Which of 15 crystals of space group Cm attains a volume per atom of 20.9 Å³, within a tolerance of 0.4 Å³? Candidates are calculated in turn, at the Stillinger-Weber level in LAMMPS.

The candidates, together with their mean atomic mass, already known, are set out below.

| candidate | mean atomic mass (u) |
|---|---|
| Cd7HgS8 | 78 |
| ZnHg3Te2S2 | 123 |
| Zn2Cd2TeSe3 | 90 |
| Zn4TeSeS2 | 67 |
| Zn5Se2S3 | 58 |
| Cd3HgTe4 | 131 |
| Hg7Te5SeS | 154 |
| Cd5HgTe6 | 127 |
| Cd2Hg2SeS3 | 100 |
| Zn3HgTe2Se2 | 101 |
| Zn2Cd2SeS3 | 66 |
| Zn3Cd3Te5S | 100 |
| Zn3Cd2Te3Se2 | 96 |
| ZnCd3HgS5 | 76 |
| Cd7HgSe8 | 101 |

Earlier results for crystals of space group Cm show that those with a higher mean atomic mass mostly have a larger volume per atom, and this guides the choice of candidate. We begin with Zn3HgTe2Se2, which gives 26.8 Å³. To lower the result, a candidate with a lower mean atomic mass is needed, and Zn5Se2S3 (58 u) is calculated next, giving 21.2 Å³. This crystal therefore meets the requirement, and the search is complete.